13 crystals that contain arsenic are candidates. Target band gap: 1.230 eV, within 0.100 eV. Each is calculated in turn with HSE06 in VASP 6.6.1. Before these runs, each structure was relaxed with r2SCAN.

Each candidate with its known mean atomic mass:

```json
[
  {"candidate": "CdHgAs2P2", "structure": "C2", "mean atomic mass (u)": 87},
  {"candidate": "Na6SbAsO8", "structure": "P23", "mean atomic mass (u)": 29},
  {"candidate": "Rb5Cd2As3", "structure": "I4/mmm", "mean atomic mass (u)": 88},
  {"candidate": "Al4As3N", "structure": "Pm-3m", "mean atomic mass (u)": 43},
  {"candidate": "Ca4As2O", "structure": "I4/mmm", "mean atomic mass (u)": 47},
  {"candidate": "AlB2As2P", "structure": "P3m1", "mean atomic mass (u)": 38},
  {"candidate": "Mg4AsBr3Cl2", "structure": "P-62m", "mean atomic mass (u)": 48},
  {"candidate": "In6SbAs2P3", "structure": "Cm", "mean atomic mass (u)": 88},
  {"candidate": "Al2InAsP2", "structure": "P3m1", "mean atomic mass (u)": 51},
  {"candidate": "Ga2AsN", "structure": "R3m", "mean atomic mass (u)": 57},
  {"candidate": "Ga6SbAs2P3", "structure": "Cm", "mean atomic mass (u)": 65},
  {"candidate": "Al5SbAs4", "structure": "Imm2", "mean atomic mass (u)": 56},
  {"candidate": "KAs4IO6", "structure": "P6/mmm", "mean atomic mass (u)": 47}
]
```

Among crystals that contain arsenic, a higher mean atomic mass has mostly gone with a smaller band gap in earlier results. The choice follows this. Mg4AsBr3Cl2 first: 2.993 eV. The result is too high, so Ga6SbAs2P3 follows, its mean atomic mass higher at 65 u. Result 1.283 eV. This crystal meets the target of 1.230 eV within tolerance. Search ends.